Which of 11 crystals that contain tin has a shear modulus of 67.5 GPa, within 2.0 GPa? To answer this, the candidates are calculated one at a time with LDA in CP2K. The table below lists the formation energy of each candidate. These values come from earlier calculations.

```
candidate           formation energy (eV/atom)
CdSnTeSe (P4/mmm)                      -0.3183
CdSnTeSe (Pm)                          -0.3165
SiGe4Sn5 (Cm)                           0.0671
ZnCdSn2Sb4 (I-4)                       -0.0111
SnS2 (P6_3mc)                          -0.4967
ZnSnTeSe (Pm)                          -0.2659
ZnNiSn2 (P-3m1)                        -0.1065
HgSnTeSe (Pm)                          -0.2110
SnC (P6_3mc)                            0.8254
Ag2HgSnSe4 (I-42m)                     -0.1804
Si6SnC (Pm)                             0.1835
```

Earlier results for crystals that contain tin show that those with a higher formation energy mostly have a higher shear modulus. This guides the choice.

First, HgSnTeSe is calculated. The result is 15.8 GPa. This falls short of the target. The next crystal, Si6SnC, has a higher formation energy of 0.1835 eV/atom. Its result is 68.4 GPa. This crystal is the one sought. The search took two runs.